**Choosing the thickness of a film with (001) faces that gives ScN (rock salt) a target band gap**

The thickness of a film with (001) faces is varied until the band gap of ScN (rock salt) lies within 0.03 eV of 1.18 eV. The band gap is obtained with HSE06 in Quantum ESPRESSO 7.5. Structure relaxation had been done separately with PBE. Only the settings 4.5, 6.8, 9 and 11.3 Å are available for calculation.

At 11.3 Å, the first run yields 1.00 eV. A value that is too low at the end of the range leaves only one direction open. This was the case for the first run. The next run used 9 Å. The calculation gave 1.08 eV. The last step moved toward the target without reaching it. Going further, the run at 6.8 Å gives 1.17 eV. This is within the tolerance. The search is complete.